The goal is a volume per atom of 14.59 Å³, within 0.40 Å³. We test 12 crystals that contain zirconium one by one, using vdW-DF-C09 in SIESTA 5.4.2. Below, each candidate appears with its known mean atomic mass.

| candidate | structure | mean atomic mass (u) |
|---|---|---|
| Zr5Si3 | P6_3/mcm | 68 |
| Ba2ZrTiO6 | Amm2 | 51 |
| ZrHfN2 | Pmmn | 74 |
| ZrHfW2Mo2 | Imm2 | 138 |
| ZrWSe4 | P3m1 | 98 |
| ZrNb7N8 | Pmmm | 53 |
| ZrPtSe2S2 | C2/m | 85 |
| Ba2ZrSnO6 | P4/mmm | 58 |
| Zr2Al2O7 | C2/m | 32 |
| ZrMo2 | cubic Laves | 94 |
| Sr2ZrHfO6 | P4/mmm | 54 |
| ZrSeS | P3m1 | 67 |

Among crystals that contain zirconium, those with a higher mean atomic mass mostly have a larger volume per atom, according to earlier results. The search uses this trend.

1. The first candidate is ZrHfW2Mo2. Its volume per atom comes out at 17.97 Å³.
2. Since the value is too high, we try ZrWSe4. Its mean atomic mass of 98 u is lower. The result is 22.12 Å³.
3. ZrWSe4 breaks the rule of thumb. Its result lies further from the target. Other factors besides mean atomic mass matter. The search continues. Since the value is too high, we try Ba2ZrTiO6. Its mean atomic mass of 51 u is lower. The result is 13.92 Å³.
4. A linear estimate from the last two results points to a mean atomic mass near 55 u. The closest remaining candidate is Sr2ZrHfO6 (54 u). Its result is 13.96 Å³.
5. Below the target, the search moves to a higher mean atomic mass and takes ZrSeS (67 u). This gives 23.18 Å³.
6. This is too high, so a crystal with a lower mean atomic mass is next: Ba2ZrSnO6, with 58 u. It gives 14.57 Å³.

It meets the target within the tolerance. The search ends after six runs.